**A target mean nearest-neighbour distance sought across crystals of space group Imma**

Out of 9 crystals of space group Imma, the search looks for one with a mean nearest-neighbour distance of 2.088 Å ± 0.030 Å. Each candidate is calculated in turn with LDA in VASP.

The mean atomic mass of each candidate is already known and is listed below.

\begin{tabular}{lr}
\hline
candidate & mean atomic mass (u) \\
\hline
MgZnCu & 51.1 \\
MgCuHg & 96.1 \\
ScZnAlO4 & 28.8 \\
Si2Ge & 42.9 \\
WMoO6 & 47.0 \\
MgSi2O4 & 20.6 \\
MgGe2O4 & 33.4 \\
LaFeO3 & 48.6 \\
Mg2PtO4 & 44.0 \\
\hline
\end{tabular}

The choice of candidate is guided by earlier results for crystals of space group Imma: where the mean atomic mass is higher, the mean nearest-neighbour distance is mostly larger as well.

Calculated first, MgZnCu has a mean nearest-neighbour distance of 2.597 Å. The value is above the target. Next comes a crystal with a lower mean atomic mass: MgSi2O4, at 20.6 u. Its result is 1.778 Å. A straight line through the last two results puts the target at a mean atomic mass of about 32.1 u. Of the remaining candidates, MgGe2O4 comes nearest (33.4 u) and gives 1.915 Å. A linear estimate from the last two results places the target near a mean atomic mass of 49.6 u. The closest remaining candidate is LaFeO3, at 48.6 u, which yields 2.007 Å. The search ended without a match. Taken together, the results so far and the search rule place the wanted crystal at a mean atomic mass between 48.6 u and 51.1 u, but none of the untried candidates falls in that range. The closest result was that of LaFeO3, at 2.007 Å.